### A crystal with a target Debye temperature among crystals that contain aluminium

I looked for a crystal among 11 crystals that contain aluminium with a Debye temperature of 355.91 K within 10.00 K, calculating one candidate at a time with SCAN in VASP. The volume per atom for each candidate, from earlier calculations:

\begin{tabular}{lrr}
\hline
candidate & structure & volume per atom (Å³) \\
\hline
AlPd & CsCl type & 13.94 \\
AlAs & zinc blende & 22.81 \\
Al3SbAs2 & P3m1 & 24.91 \\
Al2GaAsP2 & I-4m2 & 21.11 \\
Al4As3P & P-43m & 22.19 \\
Al2SbAs & P-4m2 & 25.96 \\
MgZrAl2O6 & P4/mmm & 9.44 \\
AlAs & wurtzite & 22.80 \\
Al2InAsP2 & I-4m2 & 22.77 \\
Al4SbAs3 & P-43m & 24.36 \\
ZrAl2PbO6 & P4/mmm & 10.07 \\
\hline
\end{tabular}

Earlier results for crystals that contain aluminium show that those with a larger volume per atom mostly have a lower Debye temperature. I used this to choose the candidates.

Al2SbAs comes first. The calculation gives 342.33 K.

Too low. I moved to a smaller volume per atom with Al3SbAs2 (24.91 Å³), which gives 360.85 K.

That meets the target of 355.91 K, and the search stops after two runs.